The aim is to determine the biaxial strain in its plane for which ZrMoS4 (single layer) attains a mean nearest-neighbour distance of 2.5434 Å, within a tolerance of 0.0020 Å. The calculations are carried out in tblite with GFN1-xTB. Calculations are available only at the following settings: 0, +1.2, +2.4 and +3.6 %.

The search begins at 0 %, where the result is 2.5048 Å. So far the result is too low. It is known that stretching a crystal usually moves its atoms apart. The search therefore moves to +2.4 %, which yields 2.5307 Å. A straight line through the last two runs reaches the target at about +3.6 %. The nearest available setting is +3.6 %, which gives 2.5447 Å. The result is within the tolerance, so no further run is needed. In total, three runs were made.